The task is to find, among 10 crystals that contain magnesium, a crystal with a minimum optical phonon frequency of 36 cm⁻¹, within 8 cm⁻¹. We calculate the minimum optical phonon frequency for one candidate after another, with PBE+D3(BJ) in VASP. The following table gives the volume per atom for each candidate, as obtained in earlier calculations.

```
candidate,structure,volume per atom (Å³)
CaMg2N2,P-3m1,12.90
Li2MgO2,P-3m1,8.31
CaMgHN,I4_1md,12.99
MgCdI2Br2,Pmm2,35.78
MgIn2Se4,spinel,25.80
Mg2AsI,R3m,30.64
Mg2Ge,antifluorite,21.13
Mg2Br3Cl,P2/m,25.41
MgSe,wurtzite,25.83
MgSnS2,I4mm,21.05
```

Earlier results for crystals that contain magnesium show that those with a larger volume per atom mostly have a lower minimum optical phonon frequency. We use this to guide the choice of candidates.

The calculation for Mg2Br3Cl comes first and gives 51 cm⁻¹. We are above the target, and a crystal with a larger volume per atom comes next: MgSe, at 25.83 Å³. Its result is 53 cm⁻¹. For MgSe, the value went the wrong way, contrary to the rule of thumb. The volume per atom evidently does not decide everything, and the search goes on. Since the value is too high, the next candidate should have a larger volume per atom. We take Mg2AsI, with 30.64 Å³, which gives 40 cm⁻¹. Since this falls within the tolerance, this crystal is the answer, found after three runs.